# The work function of films with (010) faces and the choice of one crystal to match a target

We searched among 13 films with (010) faces for one with a work function of 4.40 eV, within 0.08 eV, calculating the work function of one candidate at a time with PBEsol in GPAW 26.7.0. Earlier calculations had given the mean nearest-neighbour distance for every candidate. These values are collected in the following table.

```
candidate         crystal structure                    film  mean nearest-neighbour distance (Å)
AlGa(010)                        Cm                   8.9 Å                                 2.76
Si2GeC(010)                      Cm                   5.2 Å                                 2.01
HfPdSi(010)                    Pnma                   7.7 Å                                 2.52
InSn(010)                      C2/m                   5.1 Å                                 3.18
SiGeP2(010)                      Cm                   8.6 Å                                 2.31
TiNiGe(010)                    Pnma                   7.4 Å                                 2.38
Ba6SiGe3Sb2(010)                  –  8 Å, Sb at the surface                                 3.00
TaNb(010)                      Cmmm                  13.9 Å                                 2.78
Pt2Se3S(010)                     Cm                   5.6 Å                                 2.39
CuSe2(010)                     Pnnm                   6.1 Å                                 2.42
Ca2In(010)                     Pnma                   8.0 Å                                 3.19
Al4Cu(010)                     Immm                   7.7 Å                                 2.66
FeNiB2(010)                  P2_1/m                   4.5 Å                                 1.93
```

The choice was guided by earlier results for films with (010) faces: among them, a larger mean nearest-neighbour distance mostly came with a smaller work function. A first run was made for Ca2In(010), giving 3.26 eV. The value lay below the target, so the search moved to a smaller mean nearest-neighbour distance. For HfPdSi(010), with 2.52 Å, the calculation gave 4.42 eV. With the value inside the tolerance around the target of 4.40 eV, this crystal was the answer, found after two runs.